Calculations with SevenNet-0, carried out in SevenNet 0.13.0, are used to find the strain along [100] under uniaxial stress at which Ba2RuPbO6 (P4/mmm) has a volume per atom of 15.587 Å³, to within 0.020 Å³. At settings other than 0, +1.2, +2.4 and +3.6 %, no runs could be done.

A first run is made at 0 %. It gives 15.290 Å³. The current result is too low, and stretching a crystal usually gives it more volume. This fixes the side on which the next setting is chosen. At +1.2 % the calculation gives 15.393 Å³. A straight line through the last two runs reaches the target at about +3.5 %. The nearest available setting is +3.6 %, which gives 15.597 Å³. With this value the tolerance is met, and the search is complete.